Biaxial strain in the (010) plane and the minimum direct gap of LaSO (Cmce)

The aim of this series of runs is to find the biaxial strain in the (010) plane at which the minimum direct gap of LaSO (Cmce) reaches 2.43 eV, within 0.01 eV. Each run is an r2SCAN calculation in VASP. Runs can be carried out at -3.6, -2.4, -1.2 and 0 % and at no other settings.

The first run, at -3.6 %, gives 2.50 eV. The search began at one end of the settings, where the result turned out too high. Only one direction was left open after that, and the following run, at -2.4 %, gave 2.47 eV. A straight line through the last two runs reaches the target at about -0.8 %. The nearest available setting is -1.2 %, and the run there gives 2.43 eV. The result falls within the tolerance around the target 2.43 eV, which ended the search after three runs.